### Finding the pressure that gives SrSiO3 (cubic perovskite) a target lattice parameter a

I searched for the pressure that gives SrSiO3 (cubic perovskite) a lattice parameter a of 3.6309 Å, accepting a deviation of 0.0030 Å. All runs used r2SCAN with the unnamed plane-wave code. Runs are possible at 0, 5, 10 and 15 GPa and at no other settings.

At 0 GPa, the calculation gives 3.6578 Å.

Because pressure usually shortens the lattice parameters, and the current value is too high, the appropriate next step is 10 GPa. The run there gives 3.6093 Å.

Drawing a straight line through the two most recent points puts the target near 5.5 GPa, so the next run is at 5 GPa, the closest setting available, and it yields 3.6324 Å.

With the result inside the tolerance, the search stops at this point.